In2O3 (R-3c): reaching a set volume per atom by adjusting biaxial strain in the (0001) plane

For In2O3 (R-3c), I want to know at which biaxial strain in the (0001) plane the volume per atom equals 12.45 Å³ to within 0.02 Å³. I run UPET with PET-MAD-S 1.6 at a series of settings to find out. Runs are possible only at -2.4, -1.6, -0.8 and 0 %, so the answer has to come from these settings.

I started at 0 %, which gives 12.74 Å³. The value so far was too high. Since stretching a crystal usually gives it more volume, I moved to -1.6 %, on the side this points to, and obtained 12.53 Å³. A straight line through the last two runs reaches the target at about -2.21 %. The nearest available setting is -2.4 %, which gives 12.44 Å³. The run at -2.4 % gives 12.44 Å³, which meets the target. I needed three runs.